Finding the isotropic strain that gives Ca2Si (Fm-3m) a target band gap

Search for Ca2Si (Fm-3m): at what isotropic strain is the band gap equal to 0.75 eV, within 0.01 eV? Each run is an r2SCAN calculation in the unnamed code. Runs are available only at -1.98, -0.73, 0, +2.07, +2.46 and +4.1 %.

First run: 0 %, giving 0.78 eV. That is too high. One run does not show which way to go. A second run is made at +2.46 %. It gives 0.85 eV. By a straight line through the last two results, the target lies near -1.05 %. So the next run is at -0.73 %. It gives 0.75 eV. This is within the tolerance. The search ends.

The runs above are collected in the following table, oldest first.

| strain (%) | band gap (eV) |
|---|---|
| 0 | 0.78 |
| 2.46 | 0.85 |
| -0.73 | 0.75 |